Screening crystals that contain fluorine by band gap

Calculations in VASP with HSE06 give the band gap of one candidate at a time. The search covers 12 crystals that contain fluorine. The target is 9.77 eV, within 0.30 eV. Each crystal structure was first relaxed with r2SCAN, then used in these calculations.

The table lists the known mean atomic mass of each candidate:

| candidate | structure | mean atomic mass (u) |
|---|---|---|
| BaCuF3 | cubic perovskite | 51.6 |
| Na2CoF6 | Fm-3m | 24.3 |
| LaSeF | P6_3/mmc | 79.0 |
| CaPb3F8 | Pm-3m | 67.8 |
| RbCdF3 | cubic perovskite | 51.0 |
| TiZnF6 | R-3 | 28.4 |
| CsCdF3 | cubic perovskite | 60.5 |
| BaNiF4 | Cmc2_1 | 45.3 |
| KCdF3 | cubic perovskite | 41.7 |
| KMgF3 | cubic perovskite | 24.1 |
| BaScGeF | P4/nmm | 68.5 |
| Rb2GeF6 | Fm-3m | 39.7 |

The choice is guided by earlier results. In crystals that contain fluorine, a higher mean atomic mass mostly comes with a smaller band gap.

The first candidate is BaCuF3. Its band gap comes out at 1.70 eV. Too low. We move to a lower mean atomic mass and pick KMgF3 (24.1 u). The result is 9.65 eV. It meets the tolerance. This crystal is the answer, found after two runs.